The question here is which pressure brings the effective hole mass of YNbO4 (P-4m2) to 1.292 mₑ within 0.003 mₑ, and we address it with PBEsol in VASP. All structures had previously been relaxed with PBE, a different method from the one used for the properties. Because the runs could be performed only at 0, 4, 8, 12 and 16 GPa, the search for the wanted value is restricted to these settings.

The first run, at 16 GPa, gives 1.287 mₑ. With the first run at a limit of the range and its value too low, the search could move in one direction only. It turned next to 12 GPa, and the result was 1.294 mₑ.

The value is therefore acceptable, and the search concludes after two runs in total. An interpolation between the runs places an exact value of 1.292 mₑ at roughly 13.14 GPa.